This section looks among 9 crystals that contain niobium for one whose formation energy lies within 0.1000 eV/atom of -2.5854 eV/atom. Each candidate was calculated in turn with WC in SIESTA. I list below the mean nearest-neighbour distance of the candidates, as known from earlier calculations.

```
candidate   structure  mean nearest-neighbour distance (Å)
TiNbCN         P4/mmm                                 2.17
HfNbN2           Imma                                 2.22
ZrNbN2           Imma                                 2.23
LiNbO3           C2/c                                 1.95
NbZn3      Cu3Au type                                 2.73
Li2TaNbO6          C2                                 1.98
NbCo6W          P-6m2                                 2.46
TaNbO5           I4mm                                 1.91
LaNbPb2O6      P4/mmm                                 2.25
```

In earlier results for crystals that contain niobium, those with a larger mean nearest-neighbour distance mostly had a higher formation energy. I relied on this when choosing the next candidate.

A first calculation for NbCo6W gave -0.1773 eV/atom.

To bring the value down, I chose TaNbO5, whose mean nearest-neighbour distance is smaller at 1.91 Å. Its result was -2.7081 eV/atom.

From the last two results, a linear estimate pointed to a mean nearest-neighbour distance of about 1.94 Å. Among the remaining candidates, LiNbO3 was closest, with 1.95 Å, and its result was -2.6528 eV/atom.

Its value matches the target of -2.5854 eV/atom within the tolerance, so this is the crystal I was looking for.